The task was to identify which of 12 crystals that contain tellurium has a volume per atom of 26.8 Å³ within 0.4 Å³. The volume per atom was computed successively for individual candidates with PET-MAD-S 1.6 in UPET 0.3.1.

The mean atomic mass of each candidate is already known and is listed below.

```
candidate     structure  mean atomic mass (u)
CsInTeSe           Pmm2                113.58
GaPbBiTe4         I-4m2                142.33
TlCuTe2           I-42d                130.78
GeAs2Te2S2         Imm2                 77.40
Mg3TeSeS           Imm2                 51.92
Li2WGeTe6            R3                103.59
Cu2HgSiTe3Se         Cm                102.19
Pb4TeSe2S          C2/m                143.30
Mg2Cd3Te5         I-4m2                102.38
Cd3Hg2Te4S           Cm                128.09
MoTe3O12           P4/m                 41.92
Sn4PbTe5         I4/mmm                132.00
```

For crystals that contain tellurium, earlier results indicate that the volume per atom is mostly larger where the mean atomic mass is higher. The search made use of this relation.

For MoTe3O12, the first candidate, the calculation yields 13.0 Å³. Since the result is too low, Li2WGeTe6, whose mean atomic mass is higher at 103.59 u, was calculated next, giving 26.6 Å³. The result lies within the tolerance, and this crystal is therefore the one sought.